Target: transverse speed of sound of 6.256 km/s, tolerance 0.100 km/s, among 12 crystals of space group I4/mmm. Transverse speed of sound is computed per candidate, using MACE-MPA-0 in MACE.

The table lists the known mean atomic mass of each candidate.

| candidate | mean atomic mass (u) |
|---|---|
| Ca4ZnO5 | 30.6 |
| LiAu8 | 175.9 |
| Sr3Ru2Br2O5 | 58.7 |
| AgHg4Pd4 | 148.4 |
| Co3Ni | 58.9 |
| Co4Pd | 68.4 |
| Nb2VCN2 | 46.1 |
| Co4Ir | 85.6 |
| ZrHf2CN2 | 81.4 |
| MnCo4Ni2Pt | 75.4 |
| Ti2VC3 | 30.5 |
| FePd3 | 93.8 |

Guide for the selection: in earlier results for crystals of space group I4/mmm, mean atomic masses and transverse speeds of sound mostly move in opposite directions.

The first crystal calculated is Ca4ZnO5, with a transverse speed of sound of 4.388 km/s.

The result is below target, so Ti2VC3, with a lower mean atomic mass of 30.5 u, is next. It gives 6.207 km/s.

Target met. This crystal ends the search after two runs.